Target: a maximum zone-centre phonon frequency without LO shift of 863.97 cm⁻¹ for Cr3GaN (Pm-3m), within 8.00 cm⁻¹, set by biaxial strain in the (001) plane. Runs use r2SCAN in VASP 6.6.1. The accessible settings are limited to -3.6, -2.4, -1.2 and 0 %.

The first run, at -2.4 %, gives 802.42 cm⁻¹.

This is too low, and one run does not show which way to go, so a second run follows at 0 %. It gives 695.71 cm⁻¹.

A linear estimate from the last two runs puts the target near -3.8 %. The closest setting available is -3.6 %, which gives 859.05 cm⁻¹.

The result is within the tolerance, so the search stops here, after three runs.